## Target longitudinal speed of sound within crystals of space group Im-3m

Target: a longitudinal speed of sound of 4.18 km/s within 0.10 km/s, among 12 crystals of space group Im-3m. Each candidate is calculated in turn with PBE in the unnamed plane-wave code.

Each candidate's volume per atom is already known from earlier calculations:

| candidate | volume per atom (Å³) |
|---|---|
| La4Mg3Zn | 29.95 |
| Li4MgHg3 | 18.47 |
| Al4Co3Ru | 12.16 |
| Al3Ru4Ge | 13.55 |
| Al4CoRu3 | 13.15 |
| Li4Mg3Bi | 20.48 |
| AlRu4Ge3 | 13.78 |
| Al3GaCo4 | 11.68 |
| W3MoO12 | 13.98 |
| AlGa3Co4 | 11.86 |
| La4MgZn3 | 27.67 |
| Ta4Co7Ge6 | 13.58 |

Earlier results for crystals of space group Im-3m show that a larger volume per atom mostly goes with a lower longitudinal speed of sound. This guides the choice of candidates.

La4MgZn3 first. Its longitudinal speed of sound comes out as 3.55 km/s.

Since the result falls short, the next pick has a smaller volume per atom: Li4Mg3Bi at 20.48 Å³, yielding 4.12 km/s.

Match found after two runs: this crystal meets 4.18 km/s within tolerance.